The question here is which of 15 films that contain oxygen has an ionisation energy of 8.4 eV, within 0.1 eV. The ionisation energy was calculated with HSE06@PBE in GPAW, for one candidate at a time. The geometries entering these calculations come from a prior relaxation with PBEsol. The table below gives the band gap for each candidate, as obtained in earlier calculations.

| candidate | crystal structure | film | band gap (eV) |
|---|---|---|---|
| Li2PdO2(010) | Immm | 5.7 Å | 3.031 |
| Y2SO2(11-20) | P-3m1 | 7.5 Å | 3.762 |
| GeO2(0001) | P3_121 | 7.6 Å | 4.544 |
| Y2O3(11-20) | P-3m1 | 3.6 Å | 4.245 |
| MgO(110) | rock salt | 4.5 Å | 2.894 |
| Y3GaO6(0001) | – | 10 Å, Ga at the surface | 5.523 |
| KClO4(001) | Pnma | 7.3 Å | 7.646 |
| MgO2(11-20) | R-3m | 6.3 Å | 4.416 |
| LiSiNO(100) | Pca2_1 | 5.2 Å | 4.808 |
| LiAlO2(001) | P4_12_12 | 4.7 Å | 5.115 |
| BaSr2O3(10-10) | P-3m1 | 12.8 Å | 1.825 |
| TaInO4(010) | P2/c | 5.8 Å | 4.569 |
| HfO2(001) | P2_1/c | 5.2 Å | 6.162 |
| SiGeN2O(010) | Cc | 5.6 Å | 3.425 |
| TaNbO5(010) | P2_1/m | 7.7 Å | 4.343 |

In earlier results for films that contain oxygen, the band gap and the ionisation energy mostly rise together, so that a larger band gap goes with a higher ionisation energy. We use this to pick candidates.

The first candidate is BaSr2O3(10-10), whose ionisation energy comes out as 3.7 eV. The result falls short of the target, which points to a crystal with a larger band gap. For HfO2(001), with 6.162 eV, the value is 8.4 eV. This crystal is the one we were looking for, and the search ends here.